The search concerns PbZrO3 (Amm2): which shear strain between [001] and [010] gives a band gap of 3.60 eV, within 0.01 eV? It is carried out with HSE06@PBE in GPAW 26.7.0. Relaxation of the structures was done earlier, with PBE, a different method. Runs are restricted to the settings 0, +1.12, +2.25 and +3.38 %.

The first run is made at 0 %. Result: 3.68 eV.

An extreme setting was used first and produced a result above the target. Only one side of the range is left to search. +1.12 % gave 3.64 eV.

A straight line through the two latest results meets the target at about +2.2 %. The setting +2.25 % is taken as nearest and gives 3.60 eV.

At +2.25 %, 3.60 eV is obtained, which meets the target of 3.60 eV. This took three runs in all.